We want the biaxial strain in the (001) plane at which In6As4PN (Pmm2) has a volume per atom of 24.60 Å³. A deviation of up to 0.05 Å³ is acceptable. The calculations use PBEsol in Quantum ESPRESSO. Only the settings -2.4, -1.2, 0, +1.2 and +2.4 % are open to us.

The starting point is 0 %. There the value is 25.14 Å³. At this point the value is too high. A known fact helps here: stretching a crystal usually gives it more volume. It points the search toward -1.2 %. The value for -1.2 % is 24.89 Å³. A linear estimate from the last two runs points to about -2.6 %. The closest setting we can use is -2.4 %. The result there is 24.63 Å³. The target was 24.60 Å³. This result lies within the tolerance, so we stop after three runs.